The task: find one of 9 crystals that contain tin whose maximum atomic spin moment is 2.89 μB, within 0.20 μB. We calculate candidates one by one with PBE+U in VASP 6.6.1.

Earlier work gives us the volume per atom for all candidates. The table collects them.

```
candidate	structure	volume per atom (Å³)
CaCrSnO5	C2/c	13.56
NiSnC2O6	R-3	11.68
GdRuSn4	I4/mcm	24.64
Mn4Sn2Sb2O13	P1	13.62
KCoSn3O8	Cm	13.18
Mn3Sn2O9	Cc	13.74
ZrCr4Sn5O15	Cmm2	13.29
Co3Sn2O8	P2_1/c	12.51
GdNi9Sn2	P4/mbm	13.69
```

The choice follows a trend from earlier results for crystals that contain tin: a larger volume per atom mostly comes with a larger maximum atomic spin moment.

The first candidate is GdRuSn4. Its maximum atomic spin moment comes out as 6.95 μB. This is too high. So we pick a crystal with a smaller volume per atom: Mn3Sn2O9, with 13.74 Å³. It gives 3.82 μB. Too high. Co3Sn2O8 has a smaller volume per atom, 12.51 Å³. Its result is 2.91 μB. Target met: Co3Sn2O8 yields 2.91 μB. This takes three runs.